This section finds the pressure giving CO2 (Cmce) a density of 1.89 g/cm³, within 0.03 g/cm³, using HSE06+D3 calculations in VASP. Runs exist for 0, 2, 4 and 8 GPa only. Other settings are not covered.

The search starts at 0 GPa, which gives 1.61 g/cm³. The current value is too low. Since pressure raises the density, the next setting is 2 GPa, which gives 1.89 g/cm³. The result matches 1.89 g/cm³ within the tolerance. The search ends after two runs.